## Search among crystals that contain boron for a given density

Target: a density of 4.585 g/cm³, within 0.100 g/cm³, among 8 crystals that contain boron. Each candidate is calculated in turn with r2SCAN in the unnamed code.

Known values of the mean atomic mass for the candidates:

```
candidate	structure	mean atomic mass (u)
BAs	rock salt	43
BAs	I-4m2	43
ScB	zinc blende	28
AlB2N3	I-4m2	15
B4As3N	P-43m	35
YbB2	P6/mmm	65
B4AsN3	I-42m	20
In3BAs4	Cm	82
```

In crystals that contain boron, earlier results link a higher mean atomic mass mostly to a higher density. This trend guides which candidate comes next.

The first candidate is BAs (I-4m2), with a density of 5.201 g/cm³. Too high, so we move to a lower mean atomic mass: B4As3N, with 35 u, gives 5.086 g/cm³. To lower the result, ScB is chosen for its lower mean atomic mass of 28 u. It gives 2.377 g/cm³. After three runs, the search ends without a match. The results so far and the rule guiding the search place the wanted mean atomic mass between 28 u and 35 u, and no untried candidate falls in that range. The closest result was that of B4As3N, at 5.086 g/cm³.